## Selection from crystals that contain palladium on the basis of maximum zone-centre phonon frequency without LO shift

The task is to find which of 10 crystals that contain palladium has a maximum zone-centre phonon frequency without LO shift of 111 cm⁻¹, to within 4 cm⁻¹. The maximum zone-centre phonon frequency without LO shift is calculated for one candidate at a time with PET-OMat-S in UPET. For each candidate, the mean nearest-neighbour distance from previous calculations is tabulated below.

| candidate | mean nearest-neighbour distance (Å) |
|---|---|
| NiPd3Ge4 (Pm) | 2.47 |
| Mn2Pd (P-3m1) | 2.68 |
| In4NiPd (P4/mmm) | 2.73 |
| TiPd3 (Cu3Au type) | 2.77 |
| CuPd2Sn (P-6m2) | 2.63 |
| MnFeNi5Pd (Amm2) | 2.50 |
| ScZrPd4 (F-43m) | 2.80 |
| In4CuPd (I422) | 2.83 |
| La2ZnPd (P4/mmm) | 3.21 |
| PdMoSi (half-Heusler) | 2.56 |

In crystals that contain palladium, earlier calculations show the maximum zone-centre phonon frequency without LO shift tending to be lower when the mean nearest-neighbour distance is larger. Candidates are chosen with this in mind. Starting with PdMoSi, the maximum zone-centre phonon frequency without LO shift comes out at 224 cm⁻¹. The value exceeds the target. We therefore moved to In4CuPd, whose mean nearest-neighbour distance is larger at 2.83 Å, and obtained 177 cm⁻¹. From the last two results, a linear estimate puts the target at a mean nearest-neighbour distance of roughly 3.21 Å. Among those left, La2ZnPd is nearest with 3.21 Å. It yielded 112 cm⁻¹. This is the crystal sought, and the search ends after three runs.